Which of the films that contain cadmium has the wanted electron affinity?

Using PBE in Quantum ESPRESSO 7.5, we calculate the electron affinity of 13 films that contain cadmium one at a time until one comes to 4.79 eV, within 0.05 eV.

The following table summarises what earlier calculations tell us about the mean nearest-neighbour distance of each candidate.

| candidate | crystal structure | film | mean nearest-neighbour distance (Å) |
|---|---|---|---|
| Cd5Te4S(11-20) | R3m | 6.9 Å | 2.732 |
| Cd5HgS6(010) | Cm | 18.9 Å | 2.540 |
| MgZnCdTe3(11-20) | P3m1 | 9.1 Å | 2.714 |
| Cd6Te5Se(10-10) | P31m | 20.8 Å | 2.782 |
| BeCdHgTe3(11-20) | P3m1 | 6.7 Å | 2.621 |
| CdSnP2(11-20) | R3m | 4.2 Å | 2.478 |
| Zn4CdS5(100) | I-4m2 | 3.9 Å | 2.289 |
| AlInCdO4(11-20) | R3m | 6.7 Å | 1.977 |
| CdS(110) | zinc blende | 12.4 Å | 2.523 |
| ZnCdBrN(11-20) | R3m | 5.2 Å | 2.107 |
| MgCdTe2(11-20) | P3m1 | 9.3 Å | 2.783 |
| Cd2As2O7(110) | C2/m | 5.6 Å | 1.823 |
| Cd3TeSeS(100) | Imm2 | 6.6 Å | 2.623 |

Among films that contain cadmium, a larger mean nearest-neighbour distance has mostly gone together with a smaller electron affinity in earlier results. This helps us decide which candidate to try.

Our first choice is Cd5Te4S(11-20). Its electron affinity is 3.95 eV. The value is too low. Zn4CdS5(100) has a smaller mean nearest-neighbour distance, namely 2.289 Å, so it comes next, giving 3.53 eV. The rule of thumb fails for Zn4CdS5(100), whose result lies further from the target. So the mean nearest-neighbour distance is not all that counts. We continue. To bring the result up, we choose Cd2As2O7(110), whose mean nearest-neighbour distance is smaller at 1.823 Å. The calculation gives 5.50 eV. A linear estimate from the last two results places the target near a mean nearest-neighbour distance of 1.991 Å. The closest remaining candidate is AlInCdO4(11-20), at 1.977 Å, which gives 4.81 eV. This is the crystal we were looking for, and the search ends here.